# Finding the biaxial strain in the (001) plane that gives CoWP (Pnma) a chosen volume per atom

The aim is to find the biaxial strain in the (001) plane at which CoWP (Pnma) has a volume per atom of 11.82 Å³, to within 0.03 Å³. Each trial setting is calculated with WC using SIESTA 5.4.2. Runs are available at -1.5, 0, +1.5 and +3 % and at no other settings.

At 0 %, the starting point, the calculation yields 12.00 Å³.

The value obtained so far is too high. Since stretching a crystal usually gives it more volume, the next run uses -1.5 %, which gives 11.80 Å³. This is within the tolerance, so the search is complete.